Setting the band gap of GaIn2P3 (I-4m2) through the biaxial strain in the (001) plane

Target: a band gap of 1.222 eV for GaIn2P3 (I-4m2), within 0.005 eV. The setting varied is biaxial strain in the (001) plane, and each run is carried out with r2SCAN in VASP. Runs are possible at -3, -2, -1 and 0 % and at no other setting.

The search begins with a run at -3 %. The result is 1.314 eV.

The first run used a setting at the end of the available range, and its result was too high. Only settings on one side therefore remain, and the next to try is -1 %, which gives 1.257 eV.

Drawing a straight line through the two most recent points suggests about +0.2 %. The closest setting that can be used is 0 %, yielding 1.222 eV.

The run at 0 % gives 1.222 eV, which is close enough to 1.222 eV. In total, three runs were needed.